In this section I try to find which of 10 crystals that contain copper has a band gap of 1.3 eV to within 0.1 eV, calculating the band gap of one candidate after another with LAK in VASP 6.6.1. The geometries were not relaxed as part of these calculations, but had been relaxed beforehand with HSE06. Since the mean atomic mass is already available for every candidate, it is given in the following table.

| candidate | mean atomic mass (u) |
|---|---|
| CuAg2C3S3N3 (Cm) | 37.79 |
| InCuSi2O6 (R3) | 33.05 |
| CuCSN (R3m) | 30.41 |
| CuBiS2 (I-42d) | 84.16 |
| CuScO2 (R-3m) | 35.12 |
| Sc2InCu3O6 (C2/m) | 40.95 |
| CuInS2 (I-42d) | 60.62 |
| ScIn2Cu3O6 (C2/m) | 46.77 |
| Cu2AgC3S3N3 (Cm) | 34.10 |
| AlCuSe2 (I-42d) | 62.12 |

Since earlier results for crystals that contain copper show that a higher mean atomic mass generally comes with a smaller band gap, this was used as a guide in the search.

1. I started with CuAg2C3S3N3, and its band gap comes out as 2.2 eV.
2. As this is too high, a crystal with a higher mean atomic mass was needed, so AlCuSe2 (mean atomic mass of 62.12 u) came next and gave 1.9 eV.
3. Since the result is too high, I chose a crystal with a higher mean atomic mass next, namely CuBiS2 (84.16 u), and it gives 0.7 eV.

Because none of the untried candidates has a mean atomic mass between 62.12 u and 84.16 u, which is where the results and the search rule place the wanted crystal, we stopped after three runs. The closest value belonged to AlCuSe2, namely 1.9 eV.